**Selecting one of the crystals that contain niobium by its longitudinal speed of sound**

Among 14 crystals that contain niobium, we seek one whose longitudinal speed of sound is 6.88 km/s, to within 0.09 km/s. Each candidate is calculated in turn with SevenNet-0, using SevenNet. Earlier work has established the mean nearest-neighbour distance of all candidates. The values are as follows.

\begin{tabular}{lrr}
\hline
candidate & structure & mean nearest-neighbour distance (Å) \\
\hline
NbMnFe4 & P6\_3mc & 2.456 \\
Hf2Nb2C3 & I4/mmm & 2.237 \\
NbAlO4 & Imm2 & 1.840 \\
Zr2HfNbO8 & C222 & 2.067 \\
NbRuO4 & P2\_1/c & 2.035 \\
NbInO4 & P2/c & 1.981 \\
Nb3W3C2N4 & Cm & 2.158 \\
ZrHfNb2O8 & C222 & 2.051 \\
TaNbO4 & P2\_1/c & 2.032 \\
NbVAg2O6 & Fm-3m & 2.095 \\
TaNbAl2O8 & Immm & 1.955 \\
Ta3NbN4 & C2 & 2.232 \\
TaNbC2 & Fd-3m & 2.241 \\
TaNbAg2O6 & R-3 & 2.100 \\
\hline
\end{tabular}

Since earlier results for crystals that contain niobium show that a larger mean nearest-neighbour distance mostly accompanies a lower longitudinal speed of sound, we let the mean nearest-neighbour distance guide the choice. Starting with TaNbAl2O8, we obtain 7.60 km/s. The result exceeds the target. We therefore turn to NbVAg2O6, whose mean nearest-neighbour distance is larger at 2.095 Å, and obtain 6.37 km/s. The last two results suggest, on a straight line, a mean nearest-neighbour distance of about 2.037 Å. We therefore calculate NbRuO4, whose mean nearest-neighbour distance of 2.035 Å is the closest remaining, and obtain 6.91 km/s. This meets the requirement, and the search is complete after three runs.